# Volume per atom and the pressure of Hf (fcc)

Target: a pressure of -3.1 GPa ± 1.0 GPa for Hf (fcc). Setting varied: volume per atom. Method: revPBE in the unnamed plane-wave code. Runs are available only at 20.287, 21.882, 22.131 and 23.975 Å³.

We begin at 22.131 Å³ and obtain 4.3 GPa.

Because a smaller volume means a higher pressure, a value that is too high calls for a move toward 23.975 Å³. That run gives -3.6 GPa.

The search is complete after two runs, since this value is within the tolerance.